The aim is to find, among 10 crystals of space group R3m, one with an elastic constant C33 of 135.31 GPa, within 10.00 GPa. Candidates are calculated one by one with PET-OMat-S in UPET.

The table lists the mean nearest-neighbour distance for each candidate, taken from earlier calculations.

| candidate | mean nearest-neighbour distance (Å) |
|---|---|
| Si4Ge5Sn | 2.44 |
| Zn2CuAuGe2 | 2.52 |
| GaIn6As6P | 2.62 |
| ZrWMoC2 | 2.17 |
| Ga3In2Sb5 | 2.73 |
| Al5As2P3 | 2.40 |
| HfTi3CN3 | 2.16 |
| SrZnGaPt | 2.74 |
| Ga2In2As3N | 2.39 |
| Mg4Cd4Se3S5 | 2.54 |

Among crystals of space group R3m, earlier results link a larger mean nearest-neighbour distance to a lower elastic constant C33 in most cases. The search uses this.

Candidate one is HfTi3CN3, at 448.88 GPa. The value exceeds the target, which points to a larger mean nearest-neighbour distance. GaIn6As6P, with 2.62 Å, gives 101.60 GPa. A straight line through the last two results puts the target at a mean nearest-neighbour distance of about 2.58 Å. Of the remaining candidates, Mg4Cd4Se3S5 comes nearest, at 2.54 Å, and gives 81.16 GPa. Contrary to the rule, the result for Mg4Cd4Se3S5 is further from the target. Other factors besides the mean nearest-neighbour distance play a part, and the search proceeds. Since the result lies below the target, Si4Ge5Sn comes next, with a smaller mean nearest-neighbour distance of 2.44 Å. Its value is 141.74 GPa. That matches the target of 135.31 GPa, so this is the crystal sought. The search ends after four runs.